B4PN3 (R-3m): shear strain between [1-100] and [11-20] required for a given minimum direct gap

The aim was to find the shear strain between [1-100] and [11-20] at which the minimum direct gap of B4PN3 (R-3m) reached 2.56 eV, within 0.01 eV. This was determined by calculations with LDA in Quantum ESPRESSO. Structural relaxation had been carried out earlier with a different method, r2SCAN+D3(BJ). Only the settings 0, +1.5, +3 and +4.5 % were open to calculation.

The first run, at 0 %, gave 2.63 eV. The value from the first run was too high, and that run had already used a setting at the limit of the range. This left settings on one side only. The run with +3 % gave 2.56 eV. The target of 2.56 eV was thereby met within the tolerance, and the search ended after two runs.